# Solution: choosing the biaxial strain in the (001) plane that gives Pb3Se2S (Immm) its wanted band gap

Problem: at which biaxial strain in the (001) plane does the band gap of Pb3Se2S (Immm) reach 0.54 eV, within 0.01 eV? Calculations with HSEsol in the unnamed plane-wave code answer this. All structures come from an earlier relaxation with r2SCAN, a different method. Runs can be done only at 0, +1.2, +2.4 and +3.6 %.

To begin, 0 % is tried, giving 0.72 eV.

Result of the first run: too high, at an extreme setting. That leaves the settings on one side only. Next: +2.4 %, which gives 0.54 eV.

Here the result meets the target of 0.54 eV within the tolerance, and the search is finished.